## A wanted maximum atomic spin moment among crystals that contain cadmium: work so far

This search covers 11 crystals that contain cadmium. The target is a maximum atomic spin moment of 1.8 μB, with a tolerance of 0.2 μB, and I calculate the candidates singly with PBE+U in VASP. The table below gives the volume per atom of each candidate, as known from earlier calculations.

| candidate | volume per atom (Å³) |
|---|---|
| Mn3CdTeO8 (Fdd2) | 13.52 |
| Li2CrCdF7 (Ima2) | 13.66 |
| MnCdSi2O6 (C2/c) | 12.96 |
| NaCdNiF6 (P-31c) | 13.44 |
| Eu6Mg15Cd8C (Fm-3m) | 25.62 |
| CrCdCuF6 (P-31c) | 13.68 |
| Cd2CoReO6 (P2_1/c) | 11.83 |
| Gd5CdPd2 (I4/mcm) | 27.16 |
| CdNi7O8 (Amm2) | 11.82 |
| YCr2CdO6 (Pm) | 11.18 |
| SrCr4CdO8 (Immm) | 13.58 |

To choose the next candidate, I relied on earlier results for crystals that contain cadmium: in these, a larger volume per atom mostly comes with a larger maximum atomic spin moment. First I calculated Gd5CdPd2, and the maximum atomic spin moment is 7.1 μB. The value is above the target. I therefore chose CdNi7O8, with its smaller volume per atom of 11.82 Å³, and got 1.8 μB. This crystal is the one that matches the target of 1.8 μB, so the search is complete.